Goal of this search: a transverse strain of −0.13 % for LiAl (Fd-3m), with a tolerance of 0.02 %. The setting varied is strain along [111] under uniaxial stress. Calculations use PBE+D4 in CP2K 2026.2. Only a limited set of settings is available. It consists of -3, -1.5, +1.5 and +3 %.

At −1.5 %, the first run gives 0.14 %. Our value is too high. Because a crystal that is stretched in one direction usually shrinks across it, the search moves toward +3 %. That run gives −0.24 %. Next comes a linear estimate. The last two runs point to about +1.7 %. At +1.5 %, the closest setting, the result is −0.14 %. That is close enough to −0.13 %. The search stops after three runs.